The target for NiPdSi2 (P4mm) is a density of 7.349 g/cm³, within 0.009 g/cm³. The setting to find is the pressure, and PBEsol calculations in VASP are used for it. Keep in mind that runs are restricted to 0, 1.5, 3 and 4.5 GPa.

Run one is at 0 GPa and yields 7.235 g/cm³. So far the result is too low. We know that pressure raises the density. That points to 3 GPa, which gives 7.354 g/cm³. That is within the tolerance, so the search stops here.